The problem is to find which of 14 crystals that contain gallium has an effective hole mass of 2.88 mₑ, within 0.07 mₑ. The effective hole mass is calculated with WC in SIESTA, for one candidate at a time. It should be mentioned that the crystal structures had been relaxed with PBEsol before these values were calculated.

The minimum direct gap of each candidate is known from earlier calculations and is listed in the following table.

| candidate | minimum direct gap (eV) |
|---|---|
| Y2GaN3 (P3m1) | 1.425 |
| Al2Ga2GeO8 (C2/m) | 2.952 |
| AlGa2As2P (C2) | 1.342 |
| AlGa4AsP4 (R3m) | 1.376 |
| Ga5As4P (R3m) | 0.721 |
| Ga5SbAs2P2 (Imm2) | 0.458 |
| VGaC2 (P6_3mc) | 1.037 |
| Al4GaInP6 (C222) | 1.461 |
| GaAlN2 (P3m1) | 2.798 |
| AlGaO3 (R3m) | 2.643 |
| GaIn4P5 (R3m) | 0.547 |
| GaAlP2 (P-4m2) | 1.387 |
| ScGaN2 (R-3m) | 2.847 |
| Al4GaAs2P3 (R3m) | 1.744 |

Since earlier results for crystals that contain gallium show that a larger minimum direct gap mostly accompanies a larger effective hole mass, we let the minimum direct gap guide the choice.

We begin with GaAlN2, for which the calculation gives 0.66 mₑ. Since the value is too low, the next candidate should have a larger minimum direct gap. We choose Al2Ga2GeO8 (2.952 eV), which gives 2.86 mₑ. The value is within the tolerance of the target, and this crystal is the one sought.